Aim: find the biaxial strain in the (001) plane at which Ga2CuAgSe4 (I-4) has an in-plane stress of -0.75 GPa, within 0.10 GPa. Method: PBEsol, run in GPAW 26.7.0. The choice is restricted to -2, -1, +1 and +2 %.

A first run is made at +1 %. It gives 0.68 GPa.

The value so far is too high. Since more stretching needs more tensile stress, the next setting is -2 %, on the side this points to. It gives -1.44 GPa.

The last two runs, joined by a straight line, point to about -1.0 %. The run is made at -1 %, the nearest setting, and gives -0.69 GPa.

The result is within the tolerance. The search is complete after three runs.